## Searching crystals of space group Pm-3m for a target linear thermal expansion coefficient at 300 K

In this example we had 15 crystals of space group Pm-3m and wanted to find one with a linear thermal expansion coefficient at 300 K of 10.20 ×10⁻⁶/K, within 1.00 ×10⁻⁶/K. We calculated the linear thermal expansion coefficient at 300 K with PBEsol in VASP, one candidate at a time. The bulk modulus of each candidate was already known from earlier calculations. We listed these values in the table below.

| candidate | bulk modulus (GPa) |
|---|---|
| Ti3TaC4 | 288.7 |
| Y4PS3 | 101.4 |
| KNa3I4 | 15.7 |
| Hf4C3N | 265.7 |
| CsRb3Br4 | 13.6 |
| HfTa3C4 | 324.3 |
| La4P3S | 82.7 |
| TiNb3H8 | 181.1 |
| SrPb3S4 | 58.6 |
| ZrTa3C4 | 317.5 |
| Na8SeS3 | 28.9 |
| Cs3RbBr4 | 12.8 |
| La4P3Te | 75.3 |
| TiTa3C4 | 329.0 |
| SrCa3Te4 | 39.1 |

We used a trend seen in earlier results for crystals of space group Pm-3m: those with a higher bulk modulus mostly had a smaller linear thermal expansion coefficient at 300 K. This guided which candidate we picked. We began with Na8SeS3 and obtained a linear thermal expansion coefficient at 300 K of 25.21 ×10⁻⁶/K. We were above the target. Following the rule of thumb, we tried Y4PS3, whose bulk modulus of 101.4 GPa is higher. The result was 10.18 ×10⁻⁶/K. Its result fell within the tolerance of the target, and we ended the search after two runs.